This run series determines the share of B replaced by Ga at which the volume per atom of InB2N3 (P6_3/mcm) reaches 17.11 Å³, within 0.30 Å³. Each run is a rev-vdW-DF2 calculation in VASP 6.6.1. Calculations are restricted to the settings 0, 25, 50, 75 and 100 %.

The search starts at 50 %. The result is 14.01 Å³. The target is higher than this result. A second point is needed to find the direction. At 25 %, the value is 13.31 Å³. The value moved further from the target. The setting is changed in the other direction, to 100 %. There the value is 17.20 Å³. The target of 17.11 Å³ is reached within the tolerance. The search stops after three runs. The exact target of 17.11 Å³ corresponds to about 98.6 %, interpolated from the runs.